The strain along [0001] under uniaxial stress that gives Hg2SeS (P3m1) a chosen volume per atom

Calculations with r2SCAN, run in VASP, were used to find the strain along [0001] under uniaxial stress that brings the volume per atom of Hg2SeS (P3m1) to 28.08 Å³, allowing a deviation of 0.02 Å³. For this question the available runs cover -1, 0, +1 and +2 % only.

A first calculation at 0 % returns 27.92 Å³. So far the result is too low. It is known that stretching a crystal usually gives it more volume, so +1 % is the natural next step, and it gives 28.02 Å³. A linear estimate from the last two results puts the target near +1.6 %, so the next run is at +2 %, the closest setting available, and gives 28.11 Å³. This search does not end in a match. The results for the neighbouring settings +1 % and +2 % lie on either side of the target of 28.08 Å³, each outside the tolerance. The nearer is +2 % at 28.11 Å³. By linear interpolation, the target corresponds to about +1.7 %.

Below, the same runs are set out one per row, following the order in which they were made.

| strain (%) | volume per atom (Å³) |
|---|---|
| 0 | 27.92 |
| 1 | 28.02 |
| 2 | 28.11 |